The question was which of 9 sheets that contain oxygen would reach an ionisation energy of 8.758 eV, to within 0.080 eV. To answer it, the ionisation energy was calculated for one candidate after another with HSE06@PBE, using GPAW 26.7.0. Before these calculations, all structures had been relaxed with r2SCAN+rVV10.

From earlier calculations, the band gap of every candidate was already known. These values are listed below.

```
candidate,form,band gap (eV)
SnPbO2,2 layers,1.973
CdH2O2,3 layers,3.514
MgH2O2,2 layers,5.022
GeO,3 layers,1.984
HfSnO3,single layer,4.669
Hg2MoO4,2 layers,3.066
NbSn2BiO6,single layer,3.931
SnPHO3,2 layers,4.610
B2O3,3 layers,6.915
```

Earlier results for sheets that contain oxygen showed that those with a larger band gap mostly had a higher ionisation energy, and this was used to guide the choice of candidates.

For the first candidate, HfSnO3, the ionisation energy was 6.212 eV. Because the result was too low, the search turned to a larger band gap. B2O3, with a band gap of 6.915 eV, gave 8.707 eV. This matched the target of 8.758 eV, and the search was stopped.